Which pressure brings the density of Nb2W2Mo3 (R3m) to its target value

For Nb2W2Mo3 (R3m) we set out to find the pressure at which its density reaches 12.558 g/cm³, within 0.050 g/cm³, by calculation with PBEsol in SIESTA. The calculations could only be carried out at 0, 5, 10 and 20 GPa, so the answer has to be read from these settings.

At 0 GPa, the first calculation returned 12.087 g/cm³. Since pressure raises the density, and the value found so far was too low, the search shifted to 10 GPa, where the result was 12.562 g/cm³. Since this is within the tolerance, the search was complete.